## Screening of crystals of space group P-6m2 that contain carbon for density

Among 11 crystals of space group P-6m2 that contain carbon, a crystal with a density of 2.726 g/cm³ within 0.300 g/cm³ is sought. The density is obtained for one candidate after another from PBEsol calculations in VASP 6.6.1. Known values of the mean atomic mass for the candidates are as follows.

```
candidate  mean atomic mass (u)
MgTaInC                      83
WMo6C7                       60
Ca2Y2P2C                     47
RbCdCO3F                     40
ZrHfC2                       73
V4AsPC2                      42
AlAg2BC2                     46
Si5C                         25
RbZnCO3F                     33
RbHgCO3F                     52
Ti4AlSnC2                    45
```

Earlier results for crystals of space group P-6m2 that contain carbon show that those with a higher mean atomic mass mostly have a higher density. This guides the choice of the next candidate.

1. The initial candidate is RbHgCO3F, which gives 5.680 g/cm³.
2. To lower the result, the next crystal has a lower mean atomic mass: RbZnCO3F, at 33 u. Its calculation gives 4.120 g/cm³.
3. The result lies above the target, so Si5C is taken next because of its lower mean atomic mass of 25 u. It gives 2.556 g/cm³.

This is the crystal in question, and no further candidates are examined.